# Finding the strain along [100] under uniaxial stress that gives AlGa2SbAs2 (Imm2) a set band gap

Task: find the strain along [100] under uniaxial stress at which the band gap of AlGa2SbAs2 (Imm2) reaches 0.74 eV within 0.01 eV, using r2SCAN calculations in VASP. The search is restricted to the settings 0, +0.75, +1.5 and +2.25 %.

A first run at 0 % yields 0.85 eV.

With the extreme setting the value is too high, which leaves settings on one side only. +0.75 % comes next and gives 0.81 eV.

A straight line through the last two runs reaches the target near +2.06 %. The nearest available setting, +2.25 %, gives 0.74 eV.

This is within the tolerance of the target, so the search ends.